## Looking for a target density of states near the Fermi level among crystals that contain hafnium

Which of these 10 crystals that contain hafnium has a density of states near the Fermi level of 0.403 states/eV per atom, within 0.040 states/eV per atom? We'll check them one by one, using PBE in VASP. The table below shows the volume per atom for each candidate. We have these from earlier calculations.

```
candidate	volume per atom (Å³)
Zr3HfN4 (Cmmm)	12.024
BaHfGe (P4/nmm)	34.367
HfTi3Si2Ge2 (Pmmm)	16.220
HfNiSi2 (Pmma)	15.169
HfNbC2 (Pmmn)	11.855
HfCrN2 (P4/mmm)	10.619
Hf2PC (R-3m)	15.148
HfTi2N3 (Immm)	10.386
Hf3Sb (P6_3/mmc)	21.571
Zr2HfWSi4 (Pm)	16.620
```

Earlier results on crystals that contain hafnium tell us something. Volumes per atom and densities of states near the Fermi level mostly rise together there. A larger volume per atom points to a higher density of states near the Fermi level. That guides the search.

First candidate: Hf3Sb. Result: 1.203 states/eV per atom.

Too high. So next we want a smaller volume per atom. That's HfTi2N3, at 10.386 Å³. It gives 0.417 states/eV per atom.

That does it. The value for HfTi2N3 is 0.417 states/eV per atom, within range of 0.403 states/eV per atom.